The search covers 11 films with (10-10) faces and seeks a maximum atomic spin moment of 2.2 μB, within 0.1 μB. The maximum atomic spin moment of each candidate is calculated separately with PBE in GPAW 26.7.0.

For each candidate, the mean nearest-neighbour distance is known from earlier calculations and is given below.

| candidate | crystal structure | film | mean nearest-neighbour distance (Å) |
|---|---|---|---|
| FeGe(10-10) | P6/mmm | 7.2 Å | 2.4350 |
| Ta4V2C3(10-10) | – | 8 Å, V at the surface | 2.1173 |
| Fe3Si2Pb(10-10) | – | 7 Å, Pb at the surface | 2.3950 |
| CoRu4(10-10) | – | 12 Å, Co at the surface | 2.5959 |
| CrTe(10-10) | NiAs type | 3.6 Å | 2.8047 |
| Co2Rh(10-10) | CdI2 type | 11.3 Å | 2.4569 |
| Fe3Si2Ge(10-10) | – | 7 Å, Ge at the surface | 2.3621 |
| MnBi(10-10) | NiAs type | 3.7 Å | 2.8044 |
| Ti2Nb4C3(10-10) | – | 8 Å, Ti at the surface | 2.1341 |
| RbMnBr3(10-10) | P6_3/mmc | 6.6 Å | 2.8512 |
| TiCrS2(10-10) | P-3m1 | 11.7 Å | 2.4063 |

Within films with (10-10) faces, earlier results link a larger mean nearest-neighbour distance to a larger maximum atomic spin moment in most cases. The candidates are chosen accordingly.

The first candidate is Fe3Si2Pb(10-10), with a maximum atomic spin moment of 1.8 μB. This result is too low, so the next candidate has a larger mean nearest-neighbour distance: FeGe(10-10), with 2.4350 Å. It gives 2.2 μB. The crystal therefore meets the requirement, and no further candidate is examined.